There are 13 crystals of space group P-43m that contain selenium to choose from. We want one whose minimum direct gap is 0.529 eV, to within 0.060 eV. The minimum direct gap is calculated for each candidate in turn, with FLEUR at the PBE level. We did not relax the structures again here. They had already been relaxed with PBEsol. The mean atomic mass is already known for every candidate. It is listed below.

```
candidate   mean atomic mass (u)
RbHfCu3Se4                    86
Cd4TeSe3                     102
Zn4Se3S                       66
TaCu3Se4                      86
Mg4TeSe3                      58
HfTlCu3Se4                    99
Zn3CdSe4                      78
Cd4Se3S                       90
Mg4Se3S                       46
Cd4SeS3                       78
Zn4SeS3                       55
Cd3HgSe4                     107
Be4TeSe3                      50
```

In earlier results for crystals of space group P-43m that contain selenium, candidates whose mean atomic mass is higher mostly have a minimum direct gap that is smaller. We rely on this when choosing. The first candidate is Be4TeSe3. Its minimum direct gap comes out as 2.005 eV. This is too high. So we pick a crystal with a higher mean atomic mass: Cd4Se3S, at 90 u. It gives 0.724 eV. The last two results suggest, by a straight line, a mean atomic mass of about 96 u. Among those left, HfTlCu3Se4 is nearest with 99 u. It yields 1.861 eV. Against expectation, HfTlCu3Se4 lands further from the target. Other factors besides the mean atomic mass play a role. Since the value is too high, we look for a higher mean atomic mass. Cd3HgSe4 has 107 u. It gives 0.200 eV. A straight line through the last two results puts the target at a mean atomic mass of about 105 u. Of the remaining candidates, Cd4TeSe3 comes nearest (102 u). It gives 0.530 eV. This is the crystal the search was after. It took five runs to find it.